Searching films that contain nickel for a target maximum atomic spin moment

Among 8 films that contain nickel, we look for a maximum atomic spin moment of 0.82 μB within 0.07 μB, computing each candidate with vdW-DF-cx in SIESTA. The structures come from a prior relaxation with PBE.

For each candidate, the density of states near the Fermi level is known from earlier calculations. The table lists these values.

\begin{tabular}{lrrr}
\hline
candidate & crystal structure & film & DOS within 0.2 eV of the Fermi level (states/eV per atom) \\
\hline
NiO(001) & rock salt & 6.3 Å & 0.96 \\
Ni3Pt2(001) & C2/m & 4.2 Å & 1.88 \\
CoNiPt(001) & P2/m & 6.4 Å & 1.34 \\
FeNi(11-20) & WC type & 8.8 Å & 1.03 \\
Fe3Ni2(001) & Immm & 20.0 Å & 0.92 \\
Ni2Pd(11-20) & P-3m1 & 5.3 Å & 2.00 \\
NiPt(11-20) & WC type & 8.2 Å & 1.70 \\
NiPd(100) & Pmmn & 9.4 Å & 1.83 \\
\hline
\end{tabular}

Among films that contain nickel, a higher density of states near the Fermi level has mostly gone together with a smaller maximum atomic spin moment in earlier results, and the search makes use of this.

The search opens with Fe3Ni2(001). Its maximum atomic spin moment is 2.62 μB. To lower the result, we pick NiPd(100), whose density of states near the Fermi level is higher at 1.83 states/eV per atom. The calculation gives 0.90 μB. Drawing a straight line through the last two results, we expect the target at a density of states near the Fermi level of about 1.87 states/eV per atom. The nearest candidate left is Ni3Pt2(001) (1.88 states/eV per atom), which yields 0.95 μB. Against the rule of thumb, Ni3Pt2(001) takes us further from the target, so the density of states near the Fermi level alone does not decide. The search goes on. To lower the result, we pick Ni2Pd(11-20), whose density of states near the Fermi level is higher at 2.00 states/eV per atom. The calculation gives 0.86 μB. This crystal matches the target of 0.82 μB, and the search stops after four runs.